Minimum direct gap of crystals of three elements: locating a target value

Problem: which of 9 crystals of three elements has a minimum direct gap of 3.25 eV, within 0.10 eV? The minimum direct gap is calculated with LDA in CP2K 2026.2, one candidate at a time. From earlier calculations, the formation energy of every candidate is known. The values are:

```
candidate  structure  formation energy (eV/atom)
Ga3In5Se8       P3m1                       −0.50
SnSiO4         F-43m                       −2.11
Tl3I2Br       P4/mmm                       −0.91
Al8P7N           R3m                       −0.64
Zn3CdS4         P3m1                       −0.85
CaCN2           R-3m                       −1.12
Al2HgTe4         I-4                       −0.39
GeSiC2         P-4m2                        0.07
CdSnF4          R-3m                       −2.29
```

The choice is guided by earlier results for crystals of three elements: in these, a higher formation energy mostly comes with a smaller minimum direct gap. First candidate: Al2HgTe4, with 1.38 eV. To raise the result, SnSiO4 is taken next, with a lower formation energy of −2.11 eV/atom. It gives 3.23 eV. SnSiO4 meets the target with 3.23 eV, after two runs.